A band gap of 1.8 eV, to within 0.1 eV, is sought among 12 crystals that contain oxygen. Each candidate in turn is calculated with PBE0@PBE in GPAW. Each structure had first been relaxed with rVV10. The mean atomic mass of each candidate is already known and is listed below.

\begin{tabular}{lr}
\hline
candidate & mean atomic mass (u) \\
\hline
Ge7SnO8 (Cm) & 47.2 \\
GeSnO2 (P4mm) & 55.8 \\
SnPb3O4 (I4mm) & 100.5 \\
PdPtSe4O10 (P-1) & 48.6 \\
MgSn3O4 (P4mm) & 55.6 \\
CdSnO2 (P4mm) & 65.8 \\
SnPb5O6 (Pm) & 104.2 \\
WMoO6 (Pm) & 47.0 \\
MgSnO2 (P4mm) & 43.8 \\
CdSn3O4 (P4mm) & 66.6 \\
ZnSnO2 (P4mm) & 54.0 \\
WMo3O12 (Pm) & 41.5 \\
\hline
\end{tabular}

In earlier results for crystals that contain oxygen, a smaller band gap was mostly found where the mean atomic mass was higher. This relation, limited to crystals that contain oxygen, is used to select candidates. The first candidate is Ge7SnO8, with a band gap of 2.6 eV. The result is above the target, which points to a crystal with a higher mean atomic mass. CdSn3O4, whose mean atomic mass is 66.6 u, gives 1.8 eV. This is the crystal sought, as its value is close enough to 1.8 eV.